The task was to find the strain along [110] under uniaxial stress that brought the minimum direct gap of BaSn3Pb2O9 (P4/mmm) to 2.0 eV, within 0.1 eV. Each run was an r2SCAN+rVV10 calculation done in VASP. All structures had been relaxed with PBEsol before we ran the calculations described here. We could only run calculations at 0, +1.5, +3 and +4.5 %, so we limited the search to these settings.

At 0 %, the first calculation gave 2.4 eV.

We had started at one end of the range, and the result there was already too high. Because no setting lay further out on that side, the search could only continue in the other direction. The next run used +1.5 % and returned 2.3 eV.

Still short of the target, we kept going in the same direction to +3 %. The result was 2.2 eV.

The last step went the right way but not far enough. We moved further, to +4.5 %, and got 2.0 eV.

This was within the tolerance, so the search stopped here.